The question is at which biaxial strain in the (110) plane the mean nearest-neighbour distance of Sr2TiSnO6 (P4/m) reaches 2.107 Å, within 0.001 Å. I answered it with PBE calculations in VASP. Runs are possible only at -2.25, -1.5, -0.75 and 0 %.

The first setting is 0 %. The result is 2.126 Å. The value so far is too high. Since stretching a crystal usually moves its atoms apart, the next run was -0.75 %, which gave 2.116 Å. From a straight line through the last two points, the target falls at about -1.43 %. At -1.5 %, the nearest setting, the result is 2.107 Å. This lies within the tolerance of the target, which ends the search.